We searched 13 crystals of space group Cmcm for a phonon-limited resistivity at 300 K of 6.40 μΩ cm within 1.00 μΩ cm, calculating one candidate at a time with PBEsol in the unnamed plane-wave code. From earlier calculations, the candidates have the following Drude plasma energies:

| candidate | Drude plasma energy (eV) |
|---|---|
| HfB | 4.9 |
| Ir2W | 4.4 |
| AlAg2 | 7.4 |
| NbP | 4.6 |
| CaSi | 3.0 |
| WB | 7.4 |
| CaGe | 3.2 |
| TiGe | 2.7 |
| VB | 4.2 |
| CaSn | 3.1 |
| Ni2W | 3.3 |
| InAg2 | 7.9 |
| MoB | 6.9 |

Earlier results for crystals of space group Cmcm show that those with a higher Drude plasma energy mostly have a lower phonon-limited resistivity at 300 K, which guides the choice.

Starting with Ni2W, the phonon-limited resistivity at 300 K comes out as 17.31 μΩ cm. Above the target, hence HfB next, whose Drude plasma energy of 4.9 eV is higher. Result: 19.34 μΩ cm. The result for HfB went against the expected trend, so factors besides the Drude plasma energy matter. The search goes on. Since the value is too high, we pick MoB with its higher Drude plasma energy (6.9 eV) and obtain 12.50 μΩ cm. Since the value is too high, we pick InAg2 with its higher Drude plasma energy (7.9 eV) and obtain 5.80 μΩ cm. This lies close enough to the target of 6.40 μΩ cm, which makes this crystal the answer.